The aim is to find, among 15 crystals of four elements, one whose longitudinal speed of sound equals 6.7 km/s within 0.2 km/s. Candidates are calculated one at a time with MACE-MPA-0, using MACE 0.3.16.

For each candidate, the volume per atom from earlier calculations is given below.

| candidate | structure | volume per atom (Å³) |
|---|---|---|
| Ga2In4As5P | Cm | 27.1 |
| Cs3Rb3Br2O2 | Fmmm | 37.1 |
| AlInCO | P6_3mc | 13.0 |
| HfZn4SnO8 | P2/m | 12.1 |
| Zr2Hf3TiN6 | Cm | 11.6 |
| BaSrBiSb5 | P4/mmm | 31.1 |
| AlIn3SbAs3 | R3m | 29.5 |
| InFeNiO4 | R3m | 12.3 |
| BaSrCu2O4 | P-1 | 15.9 |
| SiGe2SnO8 | C2/c | 9.9 |
| VW2Si5Ge | Cm | 13.5 |
| K3TaNb2O9 | Cm | 13.5 |
| ScInFeS4 | Imma | 21.3 |
| KHf2TiO6 | Fm-3m | 13.8 |
| LiPbIO | C2/m | 27.0 |

The choice of candidates follows a trend from earlier results for crystals of four elements: a larger volume per atom mostly comes with a lower longitudinal speed of sound.

For SiGe2SnO8, the first candidate, the longitudinal speed of sound comes out as 8.1 km/s.

Being above the target, the result calls for a larger volume per atom. The next candidate, KHf2TiO6 at 13.8 Å³, gives 6.4 km/s.

A straight line through the last two results puts the target at a volume per atom of about 13.1 Å³. Of the remaining candidates, AlInCO comes nearest (13.0 Å³), and it gives 6.8 km/s.

This crystal is therefore the one sought, found after three runs.